The question is at which strain along [010] under uniaxial stress the volume per atom of In4SbAsP2 (Pmm2) reaches 28.76 Å³, within 0.01 Å³. I answered it with calculations using GFN1-xTB in tblite 0.8.0. As for the grid, it covers 0, +0.75, +1.5 and +2.25 % and nothing in between, since no other settings could be run.

First try: +2.25 %, which gives 28.88 Å³. The value so far is too high. Since stretching a crystal usually gives it more volume, the next setting to try is +1.5 %, which gave 28.82 Å³. Drawing a straight line through the last two points puts the target near +0.75 %. At +0.75 %, the closest setting available, the result is 28.76 Å³. Close enough: the result is within tolerance, and three runs were needed in total.